The question for this entry: which of 10 crystals of space group Cmmm has a density of 7.070 g/cm³, within 0.400 g/cm³? We calculate the density with LDA in SIESTA, one candidate at a time. Each candidate's mean atomic mass is known in advance and given below.

```
candidate	mean atomic mass (u)
NbW	138
VW	117
GeSnS2O2	48
AlW	105
HfSnO4	60
NbVO4	35
Al4NiIr2Ru	82
ReW2O9	58
TaW	182
Li6IBrCl4	33
```

A useful guide for crystals of space group Cmmm: in earlier results, a higher mean atomic mass mostly came with a higher density. We choose candidates with this in mind.

First up is VW, with a result of 13.845 g/cm³.

Above target, so we go to GeSnS2O2, whose mean atomic mass is lower at 48 u. Result: 5.170 g/cm³.

A straight line through the last two results puts the target at a mean atomic mass of about 63 u. Of the candidates left, HfSnO4 comes nearest (60 u), and it gives 8.219 g/cm³.

A linear estimate from the last two results points to a mean atomic mass of about 55 u. The closest remaining candidate is ReW2O9, at 58 u. It gives 7.274 g/cm³.

That is within the tolerance, so this is the crystal we were looking for.